Among 10 crystals that contain aluminium, we look for one whose net spin moment per atom comes to 1.622 μB, allowing 0.060 μB. The net spin moment per atom is obtained with r2SCAN+rVV10 in VASP, candidate by candidate. Relaxation of the crystal structures had been carried out with PBEsol before the present calculations. The table that follows lists the density of states near the Fermi level of each candidate, taken from earlier calculations.

| candidate | structure | DOS within 0.2 eV of the Fermi level (states/eV per atom) |
|---|---|---|
| Al4CoNiPd2 | I4mm | 0.33 |
| AlCo2Pt | Pmmm | 0.76 |
| AlFe2B2 | Cmmm | 0.17 |
| AlCoNiCu | P4mm | 0.66 |
| Mn2AlB2 | Cmmm | 0.31 |
| AlFe3 | Cu3Au type | 0.35 |
| La2AlFeSe6 | Fm-3m | 0.55 |
| MnAlFe2 | Heusler | 1.11 |
| AlCo2Cu | P4/mmm | 0.81 |
| LuTiAl2O6 | P4/mmm | 0.13 |

Earlier results for crystals that contain aluminium show that those with a higher density of states near the Fermi level mostly have a larger net spin moment per atom. This trend guides the choice of candidates.

The search starts with AlCo2Pt. Its net spin moment per atom is 0.796 μB. This is too low, so a crystal with a higher density of states near the Fermi level comes next: MnAlFe2, with 1.11 states/eV per atom. It gives 1.603 μB. That matches the target of 1.622 μB within the tolerance, so this is the crystal that was looked for.